This section determines the pressure at which Si3Ge (P2_1/m) attains a density of 3.175 g/cm³, with a tolerance of 0.008 g/cm³. All runs use PBE in GPAW. Calculations can be run only at the settings 0, 1.5, 3 and 4.5 GPa.

Starting at 4.5 GPa, we obtain 3.220 g/cm³. The current value is too high. Since pressure raises the density, the setting should move accordingly. The next run uses 1.5 GPa. Its value is 3.120 g/cm³.

The last two runs define a straight line. It meets the target at roughly 3.1 GPa, so the next run is at 3 GPa. The value is 3.171 g/cm³. With this result the target is met within the tolerance. In total the search took three runs.